We vary the biaxial strain in the (001) plane for VAg3O4 (C2/c). The goal is a volume per atom of 14.309 Å³, within 0.030 Å³. The calculations use PET-OMAD-S in UPET 0.3.1. Settings in between cannot be run. The allowed settings are 0, +1, +2 and +3 %.

We begin with +2 %. This gives 14.219 Å³. Our value is too low. It is known that stretching a crystal usually gives it more volume. This points to +3 % as the next setting. With +3 %, the value is 14.368 Å³. The target, 14.309 Å³, falls between the results for +2 % and +3 %. No setting lies between these two. Neither result is close enough. The best available is +3 %, which gives 14.368 Å³. Linear interpolation puts the target at about +2.6 %.